### Locating a crystal with a set formation energy among crystals of three elements

Of 10 crystals of three elements, which reaches a formation energy of -0.831 eV/atom, within 0.070 eV/atom? Calculations with r2SCAN in the unnamed plane-wave code answer this, one candidate at a time. Each candidate is listed with its known mean atomic mass:

```
candidate  structure  mean atomic mass (u)
IrW3O8          Immm                    73
WMoC2          P-3m1                    76
Zr2AlSi2        Immm                    53
CoSnPb          Ima2                   128
TaWC            P3m1                   126
TaNbRu2       P4/mmm                   119
Ti2CuAg         P3m1                    67
Sr2VO4        I4/mmm                    41
TbYGa4        P6/mmm                    88
Hg4SeS3         P3m1                   122
```

Earlier results for crystals of three elements show that a higher mean atomic mass mostly goes with a higher formation energy. This guides the choice of candidates.

Hg4SeS3 is calculated first and gives -0.229 eV/atom. Too high. Next is a crystal with a lower mean atomic mass: TbYGa4, at 88 u. It gives -0.755 eV/atom. The last two results, joined by a straight line, suggest a mean atomic mass of about 83 u. The nearest candidate still available is WMoC2 at 76 u. It gives -0.017 eV/atom. The result for WMoC2 moved away from the target, against the rule of thumb, so mean atomic mass is not all that counts. To bring the value down, we take Zr2AlSi2, a crystal with a lower mean atomic mass of 53 u. The result is -0.798 eV/atom. This meets the target within the tolerance, so the search ends here with this crystal.